The task is to find, among 13 crystals that contain chromium, one with a band gap within 0.06 eV of 0.84 eV. Each candidate requires a separate r2SCAN+rVV10 calculation in VASP. Known formation energy of the candidates (earlier calculations):

```
candidate	formation energy (eV/atom)
Cr2AlC (P6_3/mmc)	-0.09
CrMoN2 (Pmm2)	-0.51
CrCoS2Br2 (P2_1/m)	-0.89
VCrP2Se8 (C2)	-0.44
CrWO6 (Amm2)	-1.87
CrHg2O4 (C2/c)	-1.16
CrSiTe3 (R-3)	-0.32
ZrCrN2 (P-6m2)	-1.09
CrSe2 (CdI2 type)	-0.64
CrCl3 (R-3)	-1.56
ZrCrSe4 (P2/m)	-1.06
CrNi2Se4 (P-42m)	-0.32
CrMoO6 (Amm2)	-1.78
```

Earlier results for crystals that contain chromium show that those with a higher formation energy mostly have a smaller band gap. This guides the choice of the next candidate. CrCl3 is calculated first. Its band gap is 2.35 eV. Since the value lies above the target, VCrP2Se8 is chosen for its higher formation energy of −0.44 eV/atom. It yields 0.16 eV. A straight line through the last two results puts the target at a formation energy of about −0.79 eV/atom. Of the crystals left, CrCoS2Br2 comes nearest, with −0.89 eV/atom, and gives 0.43 eV. The result falls short of the target. The next candidate has a lower formation energy: ZrCrN2 (−1.09 eV/atom), giving 0.00 eV. Contrary to the guide, ZrCrN2 moves the result away from the target. The formation energy is therefore not the only factor, and the search goes on. Since the value lies below the target, CrHg2O4 is chosen for its lower formation energy of −1.16 eV/atom. It yields 0.81 eV. The tolerance is met, and this crystal is the one looked for. The search took five runs.